Among 10 crystals that contain germanium, one with a shear modulus of 109.0 GPa is sought. The tolerance is 0.8 GPa. Calculations use GFN1-xTB in tblite and cover one candidate per run. The mean nearest-neighbour distance of each candidate is known from earlier calculations. The values are listed below.

| candidate | mean nearest-neighbour distance (Å) |
|---|---|
| GeSn9 (R3m) | 2.754 |
| Ge2Sn (P3m1) | 2.548 |
| Si4Ge5Sn (Cm) | 2.461 |
| Si3Ge5 (P-43m) | 2.473 |
| SiGe4Sn5 (R3m) | 2.570 |
| SiGe6Pb (Amm2) | 2.524 |
| GeC (P3m1) | 2.003 |
| Si3Ge5SnPb (P1) | 2.495 |
| SiGe4Sn5 (Cm) | 2.527 |
| Si4Ge5Sn2C (Cm) | 2.327 |

The choice of candidates relies on earlier results for crystals that contain germanium. There, the shear modulus mostly falls as the mean nearest-neighbour distance rises. Those with a larger mean nearest-neighbour distance mostly have a lower shear modulus.

The search starts with SiGe4Sn5 (R3m). The calculated shear modulus is 18.6 GPa. Since the value is too low, GeC follows. Its mean nearest-neighbour distance of 2.003 Å is smaller. The calculation gives 108.7 GPa. The tolerance is met. This crystal is the result of the search.